The band gap is calculated with PBEsol in the unnamed plane-wave code for one candidate at a time, until one of 14 crystals of space group P2_12_12_1 gives 2.65 eV within 0.08 eV.

The mean nearest-neighbour distance of each candidate is known from earlier calculations and is listed below.

```
candidate  mean nearest-neighbour distance (Å)
HfTiO4                                  1.9522
KSi2BO6                                 1.6518
Ba3B2P4                                 2.2192
Na2PbO2                                 2.2193
Na2SnO2                                 2.1517
Na2GeO2                                 2.0333
TiSnO4                                  1.9472
Ba3B2As4                                2.2990
SeO2                                    1.6915
Rb2PbO2                                 2.4000
Ba3B2N4                                 1.8057
TeO2                                    1.8942
Li2PbO2                                 1.9738
TiVO4                                   1.8409
```

For crystals of space group P2_12_12_1, earlier calculations indicate that the band gap is mostly smaller where the mean nearest-neighbour distance is larger. Candidates are selected with this in mind.

A band gap of 2.91 eV is obtained for TeO2, the first candidate.

This is too high, so a crystal with a larger mean nearest-neighbour distance is taken next: TiSnO4, with 1.9472 Å. It gives 2.74 eV.

From a straight line through the two latest results, a mean nearest-neighbour distance of about 1.9753 Å is expected. Of the remaining crystals, Li2PbO2 (1.9738 Å) is nearest, giving 1.94 eV.

The result is too low. HfTiO4, whose mean nearest-neighbour distance is smaller at 1.9522 Å, follows and gives 2.63 eV.

With four runs made in total, this crystal is identified as the one sought.